We vary the biaxial strain in the (001) plane for Ti3Ga2Ni3B (Amm2). The goal is a volume per atom of 12.79 Å³, within 0.03 Å³. The calculations use PBEsol in VASP. Settings in between cannot be run. The allowed settings are -1, 0, +1 and +2 %.

At +1 %, the first run gives 12.73 Å³. The result so far is too low. We know that stretching a crystal usually gives it more volume. So the next run uses +2 %. It gives 12.88 Å³. The search ends without a match. The results for +1 % and +2 % lie on either side of 12.79 Å³. Both miss the tolerance. We report +1 %, with 12.73 Å³, as the closest. Between the two results, a straight line reaches 12.79 Å³ at about +1.4 %.